At what biaxial strain in the (010) plane does Nb2B2SO7 (Cm) have a band gap of 1.17 eV, to within 0.01 eV? I find out with calculations in GPAW 26.7.0, using PBE. Before these calculations I relaxed the crystal structures with a different method, PBEsol. For this question I am restricted to runs at -3, -2, -1 and 0 %.

The run at -1 % comes first and gives 1.15 eV. This lies too low, but from one point I cannot tell which way the setting should move. A second run at -3 % gives 1.21 eV.

On a straight line through the last two runs the target lies at about -1.7 %, so I go to -2 %, the nearest setting on offer. It gives 1.18 eV. This meets the target of 1.17 eV within the tolerance, so no further run is needed.